### Which of the crystals that contain lead has the wanted volume per atom

Which of 14 crystals that contain lead has a volume per atom of 26.02 Å³, within 0.90 Å³? I calculated the volume per atom for one candidate at a time, using PBEsol in Quantum ESPRESSO. The table gives the known mean atomic mass of each candidate.

```
candidate           mean atomic mass (u)
Pb2SeS (Fd-3m)                    131.36
SnPb4Se3S2 (R-3m)                 124.85
PbSe (zinc blende)                143.09
ZrTaPb2O6 (Fm-3m)                  78.26
HfPbO3 (I4/m)                      86.74
Zr2SiPbO8 (I-4m2)                  45.48
BaCu4PbO4 (I-4m2)                  66.27
Pb3BiN (Pm-3m)                    168.92
Ge2Pb5C3 (R3m)                    121.73
Ba2HfPbO6 (P4/mmm)                 75.63
MgGePb2N4 (Ama2)                   70.92
BaPb3Te4 (Pm-3m)                  158.67
TiNbPb2O6 (Pmm2)                   65.12
Si4GePbN8 (F-43m)                  36.02
```

Among crystals that contain lead, a higher mean atomic mass has mostly gone with a larger volume per atom in earlier results. That guided the choice here.

1. TiNbPb2O6 comes first. The calculation gives 12.68 Å³.
2. Since the value is too low, the next choice is SnPb4Se3S2, whose mean atomic mass is higher at 124.85 u. The result is 26.86 Å³.

This crystal is the one being sought, so the search ends after two runs.